Which share of Mo replaced by Ta brings the Debye temperature of Mo (bcc) to 341.64 K, within 20.00 K? PBE calculations in the unnamed plane-wave code are made at several settings to find out. Runs are available only at 0, 25, 50, 75 and 100 %.

The first run, at 0 %, gives 453.45 K. The starting setting lay at the limit of the range, and its value exceeded the target. All remaining candidates lay on one side of it. 25 % was tried next and gave 393.70 K. A linear estimate from the last two results puts the target near 47 %. The closest setting is 50 %, which gives 312.92 K. The target of 341.64 K falls between the results of the neighbouring settings 25 % and 50 %. No setting lies between them, and neither result is within the tolerance. 50 % gives the closest value, 312.92 K. Linear interpolation estimates the crossing at about 41 %.